For Al3Ga3P5N (Cm), we search for the strain along [010] under uniaxial stress that brings the volume per atom to 18.552 Å³, allowing a deviation of 0.020 Å³. All runs use MACE-MPA-0+D3(BJ) in MACE 0.3.16. Only the following settings are available for runs: 0, +1, +2 and +3 %.

The first run, at 0 %, gives 18.501 Å³. Here stretching a crystal usually gives it more volume. With the value so far too low, that places the next run at +1 %, and the result there is 18.583 Å³. Between 0 % and +1 %, which are adjacent settings, the result crosses the target of 18.552 Å³. Neither of them is within the tolerance, however. Of the two, +1 % comes closest with 18.583 Å³. Drawing a straight line between the two results, we would expect the target at about +0.6 %.